The objective is a strain normal to the plane of -0.5 % for Al4In4SbAs7 (Pm), to within 0.1 %, by adjusting the biaxial strain in the (001) plane. Each run is a PBE calculation in VASP. Only the following settings can be evaluated: -1, -0.5, +0.5 and +1 %.

At -1 %, the initial run gives 1.0 %.
The value so far is too high. Since a crystal that is stretched in a plane usually gets thinner across it, the next run uses -0.5 %, which gives 0.5 %.
From a straight line through the previous two points, the target should be reached at roughly +0.50 %. The next run, at +0.5 %, gives -0.5 %.
This satisfies the tolerance, and the search is concluded.